**Determination of the biaxial strain in the (001) plane that sets the in-plane stress of TiWO4 (I-4m2)**

To find the biaxial strain in the (001) plane giving TiWO4 (I-4m2) an in-plane stress of 9.67 GPa (tolerance 1.00 GPa), a series of PBEsol+U calculations was run in VASP. Permitted settings for the runs: -2, -1, +1 and +2 %.

The search starts at +2 %, with a result of 12.67 GPa.
So far the value is too high. It is known that more stretching needs more tensile stress. The next setting is therefore +1 %, which gives 6.79 GPa.
The search ends without a match. Between the adjacent settings +1 % and +2 % the result crosses the target of 9.67 GPa, yet both results lie outside the tolerance. Best result: 6.79 GPa, at +1 %. Estimated setting for 9.67 GPa by linear interpolation: about +1.5 %.